**Screening crystals of space group I4/mmm that contain nickel by density of states near the Fermi level**

Among 12 crystals of space group I4/mmm that contain nickel, we look for one with a density of states near the Fermi level of 0.47 states/eV per atom, within 0.04 states/eV per atom. We calculate candidates one by one with PBEsol in VASP. We already know the volume per atom of each candidate from previous calculations. The values are as follows.

| candidate | volume per atom (Å³) |
|---|---|
| Co2NiPt | 11.7 |
| LaNi2As2 | 16.7 |
| CaNi2As2 | 16.1 |
| BaNi2Ge2 | 19.6 |
| Al3Ni | 13.9 |
| Ni2PdSi6 | 14.0 |
| Ni2Au | 12.6 |
| NbNi3 | 11.9 |
| GdNi2Si2 | 14.7 |
| Co2NiAg | 12.0 |
| InNi3 | 12.5 |
| LiNi8 | 10.4 |

Earlier results for crystals of space group I4/mmm that contain nickel show that those with a larger volume per atom mostly have a lower density of states near the Fermi level. We use this to guide the choice.

First we calculate GdNi2Si2, which gives a density of states near the Fermi level of 0.67 states/eV per atom.

We need a lower value, so we choose CaNi2As2, with a larger volume per atom of 16.1 Å³. Its result is 0.49 states/eV per atom.

That value matches the target, 0.47 states/eV per atom, and the search ends after two runs.